We want the biaxial strain in the (111) plane at which ZrCu (CsCl type) has a strain normal to the plane of -1.2 %, to within 0.1 %, and we find it with EAM calculations in LAMMPS. The possible settings are -2, -1, +1 and +2 %. Runs at other values are not an option.

At -1 %, the first calculation comes out at 0.6 %.
With the current value too high, we can use a simple physical fact. A crystal that is stretched in a plane usually gets thinner across it. Following this, the search moves to +2 % and obtains -1.2 %.
This meets the target of -1.2 % within the tolerance, so no further runs are needed. In all, the search took two runs.